## Thickness of a film with (0001) faces needed for a chosen mean nearest-neighbour distance in Fe2Ni (P-3m1)

The mean nearest-neighbour distance of Fe2Ni (P-3m1) should come to 2.4069 Å, give or take 0.0020 Å. We vary the thickness of a film with (0001) faces and compute the mean nearest-neighbour distance with PBE in VASP 6.6.1. We can only run the calculations at 4.9, 7.4, 9.8 and 12.3 Å.

A first calculation at 7.4 Å returns 2.3747 Å.

This is too low. One run does not show which way to go, so we try 4.9 Å. It gives 2.3623 Å.

Going this way does not help. At 9.8 Å, on the other side, the result is 2.3919 Å.

The last step went the right way but not far enough. The next run, at 12.3 Å, gives 2.4067 Å.

The value is close enough. The search ends after four runs.